Which share of Te replaced by S brings the density of Zn4Te3Se (P-43m) to 5.4 g/cm³, give or take 0.1 g/cm³? The calculations below, done with PBEsol+D3(BJ) in SIESTA, settle it. Keep in mind that calculations could only be done for 0, 33.3, 66.7 and 100 %.

At 100 %, the first calculation comes out at 4.6 g/cm³. With the first run at the end of the range already too low, the search could only move one way. Running 66.7 % gave 5.0 g/cm³. The last two results, joined by a straight line, hit the target at roughly 33 %. So next is 33.3 %, giving 5.4 g/cm³. With that, the target is met within tolerance and no further runs are needed.

Here are all the runs described above, in the order I made them:

| share replaced (%) | density (g/cm³) |
|---|---|
| 100 | 4.6 |
| 66.7 | 5.0 |
| 33.3 | 5.4 |